Among 12 crystals that contain silicon, one with a maximum zone-centre phonon frequency without LO shift of 655.0 cm⁻¹, within 20.0 cm⁻¹, is sought. Each candidate gets its own PBEsol calculation in the unnamed code. Mean nearest-neighbour distance of each candidate, from earlier calculations:

```json
[
  {"candidate": "PtIrSi", "structure": "half-Heusler", "mean nearest-neighbour distance (Å)": 2.4341},
  {"candidate": "TaSiN2", "structure": "P3m1", "mean nearest-neighbour distance (Å)": 1.8340},
  {"candidate": "InSiPb", "structure": "P6_3/mmc", "mean nearest-neighbour distance (Å)": 3.0205},
  {"candidate": "SrMgSi", "structure": "P-6m2", "mean nearest-neighbour distance (Å)": 2.9018},
  {"candidate": "HfPdRuSi2", "structure": "I-4m2", "mean nearest-neighbour distance (Å)": 2.4552},
  {"candidate": "TiTaSi3Ge", "structure": "C2", "mean nearest-neighbour distance (Å)": 2.5499},
  {"candidate": "SiGeSn2O8", "structure": "Cmmm", "mean nearest-neighbour distance (Å)": 1.8639},
  {"candidate": "Si3GeO8", "structure": "Immm", "mean nearest-neighbour distance (Å)": 1.7784},
  {"candidate": "NiIrSi2", "structure": "Pmc2_1", "mean nearest-neighbour distance (Å)": 2.3244},
  {"candidate": "Cd2SiGeN4", "structure": "I-4", "mean nearest-neighbour distance (Å)": 1.8926},
  {"candidate": "V2SiC", "structure": "R-3m", "mean nearest-neighbour distance (Å)": 2.1524},
  {"candidate": "VMoSiC", "structure": "P3m1", "mean nearest-neighbour distance (Å)": 2.2231}
]
```

In crystals that contain silicon, mean nearest-neighbour distance is a useful guide, since earlier results mostly pair a larger mean nearest-neighbour distance with a lower maximum zone-centre phonon frequency without LO shift. A first calculation for InSiPb gives 151.8 cm⁻¹. To raise the result, the next crystal has a smaller mean nearest-neighbour distance: VMoSiC, at 2.2231 Å. Its calculation gives 653.3 cm⁻¹. Found after two runs: this crystal is within the tolerance of the target value.